Among 15 films with (100) faces, the aim is a minimum direct gap of 1.1 eV within 0.2 eV. Candidates are calculated one after another with r2SCAN+rVV10 in the unnamed plane-wave code. From earlier calculations, the mean nearest-neighbour distance of every candidate is already known, as listed below.

| candidate | crystal structure | film | mean nearest-neighbour distance (Å) |
|---|---|---|---|
| Na3LiAgBr2Cl3(100) | Imm2 | 7.9 Å | 2.62 |
| KLaTiO4(100) | P4/nmm | 3.8 Å | 2.06 |
| Mg2AlAgS4(100) | I-42m | 8.5 Å | 2.29 |
| Sr3SiO(100) | Pnma | 3.5 Å | 2.57 |
| Ga3As2P(100) | I-4m2 | 6.0 Å | 2.39 |
| WO3(100) | P4/ncc | 10.5 Å | 1.78 |
| Ca2PtO4(100) | Pbam | 14.3 Å | 2.10 |
| InTlS2(100) | I4/mcm | 7.7 Å | 2.67 |
| Al4GaP5(100) | Imm2 | 7.8 Å | 2.33 |
| LaZnPO(100) | P4/nmm | 10.0 Å | 2.34 |
| Cu2GeTeS2(100) | Imm2 | 7.8 Å | 2.28 |
| BeO(100) | P4_2/mnm | 11.5 Å | 1.58 |
| Ca4P2O(100) | I4/mmm | 4.5 Å | 2.53 |
| Sr2Ca2BiSbO(100) | I4mm | 9.5 Å | 2.72 |
| HfTiO4(100) | C2/m | 5.1 Å | 1.94 |

Since earlier results for films with (100) faces show a smaller minimum direct gap mostly where the mean nearest-neighbour distance is larger, the candidates are chosen with this in mind.

A first calculation, for LaZnPO(100), yields a minimum direct gap of 1.4 eV. With the value above the target, Ga3As2P(100) is tried next for its larger mean nearest-neighbour distance of 2.39 Å. The result is 1.0 eV. Since the result falls within the tolerance of the target, this crystal is the answer and the search ends.